Cadmium-doped crystals screened for a given maximum gap near the Fermi level

The question was which of 12 cadmium-doped crystals would give a maximum gap near the Fermi level of 3.33 eV, with a tolerance of 0.10 eV. Candidates were calculated one after the other with PBEsol in Quantum ESPRESSO 7.5.

Before the search began, we collected the change in volume per atom of each candidate from earlier calculations, as shown in the table.

```json
[
  {"candidate": "LiZn3SbO6", "crystal structure": "R-3c", "defect": "Cd-doped, cell of 44 atoms", "change in volume (%)": 3.337},
  {"candidate": "Na2TaO3", "crystal structure": "C2/m", "defect": "Cd-doped, cell of 36 atoms", "change in volume (%)": 2.394},
  {"candidate": "NaTlO2", "crystal structure": "R-3m", "defect": "Cd-doped, cell of 28 atoms", "change in volume (%)": -0.716},
  {"candidate": "ZnSiO3", "crystal structure": "R32", "defect": "Cd-doped, cell of 40 atoms", "change in volume (%)": 2.068},
  {"candidate": "ScAlGa2N4", "crystal structure": "P-42m", "defect": "Cd-doped, cell of 32 atoms", "change in volume (%)": 2.490},
  {"candidate": "LiNbO3", "crystal structure": "C2/m", "defect": "Cd-doped, cell of 30 atoms", "change in volume (%)": 4.393},
  {"candidate": "La2ScAlO6", "crystal structure": "R-3", "defect": "Cd-doped, cell of 40 atoms", "change in volume (%)": 3.584},
  {"candidate": "AlGaInN3", "crystal structure": "P3m1", "defect": "Cd-doped, cell of 36 atoms", "change in volume (%)": -0.297},
  {"candidate": "ScGaN2", "crystal structure": "R-3m", "defect": "Cd-doped, cell of 28 atoms", "change in volume (%)": 1.265},
  {"candidate": "LiIn2AgTe4", "crystal structure": "I-4", "defect": "Cd-doped, cell of 32 atoms", "change in volume (%)": 1.831},
  {"candidate": "Ga3AlN4", "crystal structure": "Pm", "defect": "Cd-doped, cell of 32 atoms", "change in volume (%)": 2.131},
  {"candidate": "Al3InO6", "crystal structure": "R3", "defect": "Cd-doped, cell of 40 atoms", "change in volume (%)": 3.616}
]
```

For cadmium-doped crystals, earlier results had shown that the change in volume per atom and the maximum gap near the Fermi level mostly rose together, with a larger change in volume per atom giving a larger maximum gap near the Fermi level. We relied on this when choosing.

1. We started with Cd-doped ZnSiO3, which gave 2.94 eV.
2. That was too low, so a crystal with a larger change in volume per atom came next: Cd-doped ScAlGa2N4, whose change in volume per atom was 2.490 %. It gave 2.16 eV.
3. Against expectation from the rule of thumb, the value for Cd-doped ScAlGa2N4 moved away from the target, so other factors besides change in volume per atom played a part. The search was continued. With the result too low, we chose Cd-doped Al3InO6, whose change in volume per atom of 3.616 % was larger. Its calculation gave 3.16 eV.
4. Since the value was too low, the next candidate had a larger change in volume per atom. This was Cd-doped LiNbO3, with a change in volume per atom of 4.393 %, and it gave 3.31 eV.

With this result close enough to 3.33 eV, the search among the crystals was complete.